The longitudinal speed of sound of Be2SiSnAs4 (I-4) is to be brought to 4.87 km/s, within 0.05 km/s, by a suitable choice of share of As replaced by Sb. The calculations use PBEsol in VASP 6.6.1. Runs are possible at 0, 25, 50, 75 and 100 %, and not at any setting in between.

The first run, at 25 %, gives 5.10 km/s. This lies above the target. To see which way the value moves, a second run is made at 0 %, which gives 5.41 km/s. A straight line through the last two runs reaches the target at about 44 %. The nearest available setting is 50 %, which gives 4.86 km/s. Since this falls within the tolerance, the search is complete after three runs.